Our aim was to tune the pressure until the mean nearest-neighbour distance of La2H2C (I-4m2) came within 0.0100 Å of 2.3910 Å. All runs were done in SevenNet with SevenNet-l3i5+D3(BJ). The runs were limited to 0, 2, 4, 6 and 8 GPa, so no other settings were available to us.

The run at 8 GPa comes out at 2.2009 Å.
Our current value is too low. From physics we expect that pressure usually brings the atoms closer together. Following that, we chose 6 GPa, and it gave 2.2459 Å.
From a straight line through the last two runs we expect the target at about −0.4 GPa. The nearest setting is 0 GPa, giving 2.4172 Å.
With the target between the values at 0 GPa and 6 GPa, the obvious next step is 4 GPa, which lies in between: 2.3079 Å.
The runs at 0 GPa and 4 GPa enclose the target. At 2 GPa, between them, the result is 2.3594 Å.
In the end no setting worked. The settings 0 GPa and 2 GPa are neighbours, and 2.3910 Å falls between their results, yet both miss the tolerance. The nearest is 0 GPa, giving 2.4172 Å, and a linear interpolation puts the target at roughly 0.9 GPa.

Here are all of the runs from this section, listed in the order they were carried out.

| pressure (GPa) | mean nearest-neighbour distance (Å) |
|---|---|
| 8 | 2.2009 |
| 6 | 2.2459 |
| 0 | 2.4172 |
| 4 | 2.3079 |
| 2 | 2.3594 |